Using PBE+D3(BJ) in VASP, runs at several settings of biaxial strain in the (0001) plane are made until the minimum direct gap of In4Se3S (P3m1) lies within 0.030 eV of 0.375 eV. Runs can be done only at -2, -1, 0 and +1 %.

At 0 %, the first run gives 0.444 eV.

One run cannot tell which way lowers the value, so the next is at -1 %. It gives 0.615 eV.

The value moved away from the target. Going the other way, to +1 %, gives 0.278 eV.

Neither 0 % nor +1 % gives a result within the tolerance, although the target of 0.375 eV lies between them and no setting exists in between. The nearer one is 0 %, which gives 0.444 eV. Interpolating linearly, the target would be reached at about +0.4 %.

Listed below, in order of execution, are the runs described so far.

| strain (%) | minimum direct gap (eV) |
|---|---|
| 0 | 0.444 |
| -1 | 0.615 |
| 1 | 0.278 |